We seek the biaxial strain in the (0001) plane at which CaCd2P2 (P-3m1) attains a band gap of 0.748 eV, within 0.020 eV, using PBE+D4 calculations in CP2K 2026.2. Calculations are, however, available only at -1.2, 0, +1.2 and +2.4 %, so the answer must be drawn from these settings alone.

The calculation at 0 % returns 0.868 eV. The result lies above the target, but one run cannot indicate the direction to move. A second run at +2.4 % gives 0.688 eV. A straight line through the last two runs reaches the target at about +1.6 %. The nearest available setting is +1.2 %, which gives 0.807 eV. Although the target of 0.748 eV is bracketed by the results for +1.2 % and +2.4 %, two neighbouring settings, it is not matched within the tolerance by either. The best available is +1.2 %, at 0.807 eV. A linear estimate places the target at about +1.8 %.